Finding the strain along [100] under uniaxial stress that gives SiGeSn2O8 (C2) a chosen band gap

Here we look for the strain along [100] under uniaxial stress at which the band gap of SiGeSn2O8 (C2) equals 2.689 eV, within 0.004 eV, based on PBEsol calculations in GPAW. Runs are available only at the following settings: -3, -1.5, 0, +1.5 and +3 %.

At 0 %, the starting point, the result is 2.653 eV.

Since the result lies below the target and one run says nothing about the trend, a second run is made at -1.5 %. It yields 2.629 eV.

The step went in the wrong direction, so the search turns around to +1.5 %, which gives 2.672 eV.

A straight line through the last two runs reaches the target at about +2.7 %. The nearest available setting is +3 %, which gives 2.690 eV.

This result is close enough to the target of 2.689 eV, and the search stops after four runs.